This section follows a search for the biaxial strain in the (0001) plane at which the effective hole mass of ScAgO2 (P6_3/mmc) equals 1.548 mₑ within 0.020 mₑ, using vdW-DF-cx in SIESTA 5.4.2. Runs exist for -1, -0.5, 0, +0.5 and +1 % and for no other settings, so the question has to be answered on this grid.

Our first run is at 0 %. It gives 1.675 mₑ.

This value lies above the target. One run alone does not tell us in which direction to go, so we try −1 % next and obtain 1.459 mₑ.

The linear estimate from the last two runs is about −0.59 %. The nearest available setting is −0.5 %, and there the value is 1.545 mₑ.

This result is close enough to the target of 1.548 mₑ, and the search stops after three runs.